Using mBJ in VASP, we calculate the minimum direct gap of candidates from a set of 10 crystals of two elements, one at a time, until one lies within 0.30 eV of 1.45 eV. Before running these calculations, we relaxed all structures with PBE.

Each candidate comes with a known mean atomic mass, listed below.

```
candidate,mean atomic mass (u)
SiGe (Pnma),50.36
AlN (WC type),20.49
CdF2 (Pnma),50.14
ZrS2 (P4_2/nmc),51.78
AlSb (wurtzite),74.37
TiO2 (P3_121),26.62
SiC7 (P-43m),14.02
SiO2 (I-42d),20.03
TiO2 (Pbcn),26.62
BN (zinc blende),12.41
```

The choice is guided by what earlier results show for crystals of two elements: where the mean atomic mass is higher, the minimum direct gap is mostly smaller. First we calculate CdF2 and get 6.18 eV. We are above the target. The next crystal, AlSb, has a higher mean atomic mass (74.37 u) and gives 1.48 eV. Its value is close enough to 1.45 eV, which makes it the crystal we wanted. The search took two runs.